Sought: the share of Si replaced by Ti that gives SiO2 (P6_3/mmc) a band gap of 5.28 eV ± 0.10 eV. Method: LDA. Program: VASP. The calculations used structures previously relaxed with HSE06. Calculations are available only at 0, 25, 50, 75 and 100 %.

Run 1: 25 %, result 4.28 eV.

Below target, direction unknown. A second run at 0 % gives 5.31 eV.

This is within the tolerance of the target, and the search ends.

Exactly 5.28 eV corresponds, by interpolation between the runs, to about 0.7 %.